Here we search 11 films that contain oxygen for one whose work function comes to 2.26 eV within 0.10 eV. Calculations with LDA in SIESTA are run for one candidate at a time. Before starting, it helps to look at the mean nearest-neighbour distance of the candidates, which earlier calculations have already provided.

| candidate | crystal structure | film | mean nearest-neighbour distance (Å) |
|---|---|---|---|
| Rh2O3(0001) | R-3c | 4.7 Å | 1.93 |
| Ru2SeO3(100) | – | 9 Å, Se at the surface | 1.99 |
| Ir2SO3(100) | – | 9 Å, S at the surface | 1.99 |
| NbO(110) | Pm-3m | 6.9 Å | 1.98 |
| RuO2(100) | – | 9 Å, O at the surface | 1.91 |
| Ca2CuO3(001) | Immm | 12.0 Å | 2.03 |
| Sr2CrO4(001) | I4/mmm | 12.6 Å | 2.07 |
| Mg3Ni2O5(0001) | – | 11 Å, Ni at the surface | 2.02 |
| CuO(101) | P4_2/mmc | 7.6 Å | 1.84 |
| IrRuO4(100) | P-42_1m | 8.9 Å | 1.92 |
| Ir2SeO3(100) | – | 9 Å, Se at the surface | 2.01 |

For films that contain oxygen, earlier results show that the mean nearest-neighbour distance and the work function mostly move in opposite directions, so that a larger mean nearest-neighbour distance goes with a smaller work function. We used this trend to pick the next candidate.

The first candidate is NbO(110), and its work function comes out as 2.80 eV.

That lies above the target, so we move to Ir2SeO3(100), which has a larger mean nearest-neighbour distance of 2.01 Å. The calculation gives 5.34 eV.

Against the rule of thumb, Ir2SeO3(100) takes us further from the target. The mean nearest-neighbour distance is clearly not the whole story, but the search goes on. We need to bring the value down, so the next crystal should have a larger mean nearest-neighbour distance. We pick Sr2CrO4(001) (2.07 Å) and get 2.24 eV.

This crystal is therefore the one we set out to find, with 2.26 eV as the target, and no further candidates needed checking.